## Screening films that contain tin for a target ionisation energy

Which of 8 films that contain tin reaches an ionisation energy of 5.3 eV, within 0.1 eV? Candidates are calculated one after another with MS2 in VASP. All structures had been relaxed with PBEsol before these calculations.

Earlier calculations give the band gap for each candidate:

| candidate | crystal structure | film | band gap (eV) |
|---|---|---|---|
| SnSiO4(010) | Cmmm | 12.9 Å | 1.78 |
| SnPb5Se6(010) | C2/m | 12.9 Å | 0.64 |
| MgZn2SnO4(010) | – | 11 Å, Sn at the surface | 2.07 |
| SnF2(101) | P4_12_12 | 8.6 Å | 3.45 |
| SnS(010) | Pnma | 4.0 Å | 1.36 |
| Si3Ge2Sn(010) | Imm2 | 8.1 Å, H-capped | 1.23 |
| ZnSnP2(110) | I-42d | 7.9 Å | 0.82 |
| Sn2SeS(11-20) | R-3m | 8.3 Å | 0.82 |

Among films that contain tin, a larger band gap has mostly gone with a higher ionisation energy in earlier results. The search uses this to choose candidates. First run: Sn2SeS(11-20), giving 4.6 eV. The value is too low. Si3Ge2Sn(010), whose band gap is larger at 1.23 eV, gives 4.7 eV. The result is below target. Next is SnSiO4(010), with a larger band gap of 1.78 eV, giving 7.4 eV. Linear estimate: band gap near 1.35 eV. The nearest remaining candidate, SnS(010) at 1.36 eV, gives 5.3 eV. That meets the target within the tolerance. This crystal is the one sought, and the search ends here.